Which of 10 crystals that contain tantalum has a maximum zone-centre phonon frequency without LO shift of 377 cm⁻¹, within 20 cm⁻¹? The maximum zone-centre phonon frequency without LO shift is calculated for one candidate at a time with PET-OMat-S in UPET 0.3.1. Earlier calculations provide the mean nearest-neighbour distance for every candidate, as shown in the following table.

| candidate | structure | mean nearest-neighbour distance (Å) |
|---|---|---|
| Ta6PdPt | P4/mmm | 2.828 |
| TaSi5C6 | P3m1 | 1.918 |
| TiTaAl8Co2 | Imm2 | 2.587 |
| Ta3CrCN3 | Pm | 2.155 |
| ScTi4Ta | F-43m | 2.840 |
| LaLuTa2S8 | Cm | 2.444 |
| TiTaSiGe | Pmmm | 2.599 |
| HfTaAl3C4 | P-6m2 | 2.080 |
| Ta2Nb2CrN5 | P-6m2 | 2.197 |
| ZrTa3Si3Ge | Pm | 2.553 |

The choice of candidates is guided by earlier results for crystals that contain tantalum: there, a larger mean nearest-neighbour distance mostly comes with a lower maximum zone-centre phonon frequency without LO shift.

The first calculation is for HfTaAl3C4. Its maximum zone-centre phonon frequency without LO shift comes out as 825 cm⁻¹. The result is above the target. The search therefore moves to a crystal with a larger mean nearest-neighbour distance, TiTaSiGe (2.599 Å), which gives 354 cm⁻¹. The last two results, joined by a straight line, meet the target at a mean nearest-neighbour distance of about 2.574 Å. Of the remaining crystals, TiTaAl8Co2 (2.587 Å) is closest. It gives 443 cm⁻¹. The search ends here without a match. Judging by the results so far and the rule that guided the search, the wanted crystal should have a mean nearest-neighbour distance between 2.587 Å and 2.599 Å, yet none of the untried candidates falls in that range. The closest result came from TiTaSiGe, at 354 cm⁻¹.